The aim is to find, among 11 crystals that contain antimony, one with a longitudinal speed of sound of 3.358 km/s, within 0.050 km/s. Candidates are calculated one by one with PET-MAD-S 1.6 in UPET.

Below is the mean nearest-neighbour distance for each candidate, as found in earlier calculations.

| candidate | structure | mean nearest-neighbour distance (Å) |
|---|---|---|
| B5SbP4 | Imm2 | 1.984 |
| Sb2Te2Se | P2_1/m | 2.886 |
| LuSbPNF2 | Pm | 2.142 |
| Al5InSb4As2 | P3m1 | 2.583 |
| GaIn2BiSb2 | Imm2 | 2.775 |
| AlIn5SbAs3PN | P1 | 2.370 |
| Ga5Sb4As | I-4m2 | 2.607 |
| In2SbP | R3m | 2.625 |
| GaIn3Sb2As2 | Fmm2 | 2.601 |
| InBSbAs | R3m | 2.300 |
| Ga3In2Sb5 | R3m | 2.700 |

Earlier results for crystals that contain antimony suggest that a larger mean nearest-neighbour distance usually comes with a lower longitudinal speed of sound. The search uses this.

The search starts with InBSbAs, which gives 4.577 km/s. Too high. Next comes Al5InSb4As2, with a larger mean nearest-neighbour distance of 2.583 Å. Result: 4.580 km/s. Al5InSb4As2 goes against the rule of thumb: its result lies further from the target. The mean nearest-neighbour distance alone does not decide. The search goes on. Since the value is too high, GaIn2BiSb2 is tried next for its larger mean nearest-neighbour distance of 2.775 Å. It gives 3.383 km/s. This crystal meets the target of 3.358 km/s, and the search ends after three runs.